### A search of crystals that contain zinc for a given band gap

Goal: a band gap of 2.68 eV, within 0.07 eV, among 11 crystals that contain zinc. Candidates are run singly with r2SCAN+D3(BJ) in the unnamed plane-wave code. Candidates and their mean atomic mass, known beforehand:

<table>
<tr><th>candidate</th><th>structure</th><th>mean atomic mass (u)</th></tr>
<tr><td>BaZnSO</td><td>Cmcm</td><td>63</td></tr>
<tr><td>Zn3CdSe2S2</td><td>R3m</td><td>66</td></tr>
<tr><td>ZnP2</td><td>Pna2_1</td><td>42</td></tr>
<tr><td>MgZnSn2O4</td><td>P4/nmm</td><td>49</td></tr>
<tr><td>ZnCd3Te2Se2</td><td>Cmm2</td><td>102</td></tr>
<tr><td>ZnCdSeS</td><td>R3m</td><td>72</td></tr>
<tr><td>MgTiZnSnO6</td><td>R3</td><td>35</td></tr>
<tr><td>ZnGa2S4</td><td>R-3m</td><td>48</td></tr>
<tr><td>MgZnCd2Se4</td><td>I-4</td><td>79</td></tr>
<tr><td>MgZn3S4</td><td>P3m1</td><td>44</td></tr>
<tr><td>BaSrZn2S2O2</td><td>Amm2</td><td>56</td></tr>
</table>

The choice is guided by earlier results for crystals that contain zinc: where the mean atomic mass is higher, the band gap is mostly smaller. First run: MgZnCd2Se4, giving 1.79 eV. BaSrZn2S2O2 follows, chosen for its lower mean atomic mass of 56 u. Result: 2.77 eV. A straight-line estimate gives a mean atomic mass of about 58 u. Of the remaining candidates, BaZnSO at 63 u is nearest. Result: 2.66 eV. This is close enough to 2.68 eV. The crystal sought has been found after three runs.